# Selection of a crystal with a chosen density from crystals of space group Fmm2 that contain boron

The search concerns 12 crystals of space group Fmm2 that contain boron. The aim is to find one with a density of 11.63 g/cm³ ± 0.20 g/cm³, calculating the candidates one at a time with PBEsol in VASP. The candidates and their known mean atomic masses are listed here.

```
candidate    mean atomic mass (u)
FeNi3B2                        42
Co2NiPtB2                      66
Fe3PtB2                        64
Co3PdB2                        51
La3Fe4Ir4B6                    87
MnFe3B2                        41
In2B2SbP3                      58
FeCoPt2B2                      88
Fe3NiB2                        41
La3Fe4Ru4B6                    65
La3Fe4Os4B6                    86
FeCoNi2B2                      42
```

In earlier results for crystals of space group Fmm2 that contain boron, the mean atomic mass and the density mostly rise together: a higher mean atomic mass comes with a higher density. The search uses this.

The first candidate is FeNi3B2. Its density comes out as 8.22 g/cm³.

A value below the target calls for a higher mean atomic mass. The choice is Co2NiPtB2, whose mean atomic mass is 66 u, and its result is 11.64 g/cm³.

This crystal fulfils the condition. The search ends after two runs.